At which share of Ge replaced by Hf does the formation energy of Ge3N4 (Fd-3m) come to -1.059 eV/atom, to within 0.080 eV/atom? This is answered here by PET-OMat-S+D3(BJ) calculations using UPET. Only the settings 0, 33.3, 66.7, 83.3 and 100 % can be used for runs.

The first run, at 0 %, gives -0.148 eV/atom. The first run was made at an extreme of the available settings, and the value obtained was too high. Only the settings on one side therefore remain, and 66.7 % is taken next. It gives -1.091 eV/atom. The target of -1.059 eV/atom is thus reached within the tolerance, and the search ends here.